Which thickness of a film with (10-10) faces gives Al3NiCu2 (P-3m1) a mean nearest-neighbour distance of 2.4739 Å, within 0.0020 Å? Calculations with PBEsol, carried out in GPAW, settle this. Runs can be carried out at 3.6, 7.1, 10.7 and 14.3 Å, and at no other setting.

The search begins at 10.7 Å, which yields 2.4679 Å. Since the value is too low and one run gives no trend, a further run follows at 7.1 Å. It gives 2.4617 Å. The direction of the last step was wrong. The search turns to 14.3 Å, which yields 2.4753 Å. This result is within the tolerance. No further run is needed.